We determine the share of Se replaced by Te for which the lattice parameter b of GaSe (R3m) comes to 3.843 Å, within 0.020 Å, by a sequence of calculations with rVV10 in the unnamed plane-wave code. At settings other than 0, 25, 50, 75 and 100 %, no runs could be done.

Starting at 100 %, one obtains 4.172 Å. At the outermost setting the first result exceeds the target. The remaining candidates all lie on one side of it, so 75 % follows, with the result 4.100 Å.

The direction was correct, the step too small. Continuing to 25 % gives 3.935 Å. The change was in the right direction but insufficient, so the setting is moved further to 0 %. This gives 3.848 Å. Since this value satisfies the tolerance, the search terminates after four runs.